The task: find the biaxial strain in the (0001) plane at which the minimum optical phonon frequency of AlGaO3 (R3c) comes to 190 cm⁻¹, within 1 cm⁻¹. The runs use LDA in VASP 6.6.1. Only a limited set of settings is available. It consists of 0, +1.2, +2.4 and +3.6 %.

The search begins at 0 %, with a result of 199 cm⁻¹. The first run used the setting at one end of the range. Its result was too high. Only settings on one side remain, so +1.2 % comes next. It gives 195 cm⁻¹. The linear estimate from the last two runs is +2.7 %. Nearest to that is +2.4 %, which gives 190 cm⁻¹. This is within the tolerance. The search ends.